We searched for the biaxial strain in the (001) plane that brings the density of SrHF (half-Heusler) to 3.793 g/cm³ within 0.007 g/cm³, using PBEsol in VASP. Runs are available only at -1.5, -0.75, 0, +0.75 and +1.5 %.

At 0 %, the starting value is 3.718 g/cm³. The value so far is too low. Since stretching a crystal usually lowers its density, the next setting is -1.5 %, which gives 3.792 g/cm³. This lies close enough to the target of 3.793 g/cm³, and the search is complete after two runs.